The task is to find the biaxial strain in the (001) plane that brings the in-plane stress of AlGa2As2P (Imm2) to 0.89 GPa, within 0.09 GPa. Each run is a calculation with GFN1-xTB in tblite. Only the settings -1, -0.5, +0.5 and +1 % are available for the calculations.

The first run is at +0.5 %. It gives 0.46 GPa. Physics helps here: more stretching needs more tensile stress. The current value is too low. So we move to +1 %. Its result is 0.88 GPa. This is within the tolerance. The search ends here.